## The band gap of GaIn3P4 (Pmm2) as a function of biaxial strain in the (001) plane: locating a target value

We look for the biaxial strain in the (001) plane that brings the band gap of GaIn3P4 (Pmm2) to 1.25 eV, allowing a tolerance of 0.02 eV. The calculations use r2SCAN in GPAW 26.7.0. The geometries used here come from an earlier relaxation with PBEsol. Calculations are available only at -1.5, 0, +1.5 and +3 %, so the answer has to be one of these settings.

The first run, at +1.5 %, gives 1.16 eV. We are below the target, but one result is not enough to fix the direction. A run at −1.5 % gives 1.29 eV. A straight line through the last two runs reaches the target at about −0.6 %. The nearest available setting is 0 %, which gives 1.25 eV. This is within the tolerance, so the search ends here.

The runs described above are listed below in the order in which they were carried out.

| strain (%) | band gap (eV) |
|---|---|
| 1.5 | 1.16 |
| −1.5 | 1.29 |
| 0 | 1.25 |